### Tuning the density of ZrHfCo6B (P4mm) by biaxial strain in the (100) plane

Using VASP and PBE, a series of runs was performed on ZrHfCo6B (P4mm) to locate the biaxial strain in the (100) plane at which its density equals 10.12 g/cm³ within 0.02 g/cm³. Results can be obtained at -3.6, -2.4, -1.2 and 0 %, but not at intermediate or further settings.

The value obtained at 0 %, the starting point, is 9.68 g/cm³. So far the value is too low. It is known that stretching a crystal usually lowers its density. The search therefore continues with −2.4 %, and the result is 9.97 g/cm³.

According to a straight line through the last two values, the target should be met at roughly −3.6 %. The run at −3.6 %, the nearest setting available, gives 10.13 g/cm³. As this lies within the tolerance around the target value, 10.12 g/cm³, the search stops here after three runs.